At which strain along [0001] under uniaxial stress does the uniaxial stress of Si3C (P3m1) reach -5.549 GPa, within 0.700 GPa? I answered this with Tersoff calculations in LAMMPS. I have -2.4, -1.2, +1.2 and +2.4 % to choose from when setting up runs, and nothing in between.

The first run, at +1.2 %, gives 3.307 GPa. The result so far is too high. Since more stretching needs more tensile stress, I moved to -2.4 %, which gives -7.130 GPa. The results at -2.4 % and +1.2 % fall on either side of the target. A run at -1.2 % gives -3.520 GPa. No available setting hits the target. The results for -2.4 % and -1.2 % bracket -5.549 GPa, yet both miss the tolerance. I note -2.4 % as the closest, at -7.130 GPa, and a linear interpolation puts the target at roughly -1.9 %.